**Searching over the share of Zr replaced by Hf for a target band gap in ZrO2 (P4_2/nmc)**

The task is to find the share of Zr replaced by Hf at which ZrO2 (P4_2/nmc) has a band gap of 4.201 eV, within 0.030 eV. The calculations are carried out with PBEsol in GPAW. The crystal structures had been relaxed with PBE before these calculations were carried out. Calculations are possible at 0, 25, 50, 75 and 100 %, but not at any setting in between.

At 100 %, the first calculation gives 4.568 eV. At the extreme setting the value is too high. With no setting further out to try, the search has to continue on the opposite side, and 50 % is the next candidate. Its result is 4.201 eV. This result is close enough to the target, so no further runs are needed.